Candidates for a given mean nearest-neighbour distance from crystals of space group R3m

We look for a crystal among 12 crystals of space group R3m whose mean nearest-neighbour distance is 2.75 Å, to within 0.03 Å. Each candidate is calculated in turn, using AM05 in VASP. The known mean atomic mass of each candidate is given in the following table.

```
candidate,mean atomic mass (u)
In5Sb4As,113.6
Hf3VWC5,83.0
Al2SbP,51.7
SiC,20.0
ZrSiC2,35.8
CuAgCl2,60.6
GeTe,100.1
CaZnPI,65.8
TaRuCN,77.0
In5Sb4N,107.5
LiGaTe2,83.0
HfSiC2,57.6
```

The choice of candidates follows a trend seen in earlier results for crystals of space group R3m. In these, a higher mean atomic mass usually comes with a larger mean nearest-neighbour distance.

We start with TaRuCN. The calculation gives 2.06 Å.

Too low, so we move to a higher mean atomic mass. The candidate is In5Sb4As, at 113.6 u. The calculation yields 2.77 Å.

This matches the target of 2.75 Å within the tolerance. It is the crystal that was sought.